To identify which of 12 crystals with the fluorite structure has an elastic constant C11 of 561.5 GPa within 10.0 GPa, we compute the elastic constant C11 of individual candidates sequentially with SevenNet-0 in SevenNet 0.13.0.

Previously calculated values of the mean nearest-neighbour distance are available for all candidates and are reported in the table that follows.

| candidate | mean nearest-neighbour distance (Å) |
|---|---|
| CaF2 | 2.3897 |
| GeSn2 | 3.0190 |
| RuSi2 | 2.4634 |
| CaCl2 | 2.9243 |
| CdF2 | 2.3743 |
| TiO2 | 2.0885 |
| IrSi2 | 2.4792 |
| MgF2 | 2.1702 |
| CoRh2 | 2.4384 |
| CoNi2 | 2.3309 |
| SnO2 | 2.2282 |
| AuBi2 | 3.0619 |

The choice of the next candidate is informed by earlier results for crystals with the fluorite structure, in which the elastic constant C11 tends to be lower where the mean nearest-neighbour distance is larger. Calculation of the elastic constant C11 of GeSn2, the first candidate, gives 41.4 GPa. This result is too low, so a crystal with a smaller mean nearest-neighbour distance is chosen next: TiO2, with a mean nearest-neighbour distance of 2.0885 Å. It gives 566.4 GPa. Its result meets the target of 561.5 GPa, so this is the crystal that was looked for.